### The minimum optical phonon frequency of crystals of space group Amm2: finding a match to a target

Among 15 crystals of space group Amm2, one with a minimum optical phonon frequency of 115.0 cm⁻¹, within 5.0 cm⁻¹, is sought. Candidates are calculated one at a time with PET-OMat-S in UPET 0.3.1. The table lists the bulk modulus of each candidate from earlier calculations.

| candidate | bulk modulus (GPa) |
|---|---|
| PdPtSi | 184.2 |
| Zn3GaNi3As | 114.4 |
| Ga2In2SbP3 | 55.7 |
| Fe6CoPt | 168.0 |
| NbCo4Ir2W | 262.4 |
| ZrHf3CN | 174.7 |
| Zr2NiPt | 150.3 |
| TiMoSi3Ge | 156.6 |
| Nb3V2N5 | 318.5 |
| NiAgPdSn | 121.3 |
| Al3NiCuRh | 152.0 |
| Mn3Ni3Ge2 | 93.5 |
| Fe2CoNi8Pt | 190.3 |
| Pd2Pt3RuSi3 | 193.9 |
| MnZn3Te3Se | 43.8 |

For crystals of space group Amm2, earlier results link a higher bulk modulus to a higher minimum optical phonon frequency in most cases, which guides the choice of candidate.

The first candidate is Ga2In2SbP3, with a minimum optical phonon frequency of 37.0 cm⁻¹.

Too low. Moving to a higher bulk modulus, the next candidate is Fe6CoPt (168.0 GPa), which yields 110.4 cm⁻¹.

That meets the target of 115.0 cm⁻¹, and the search stops after two runs.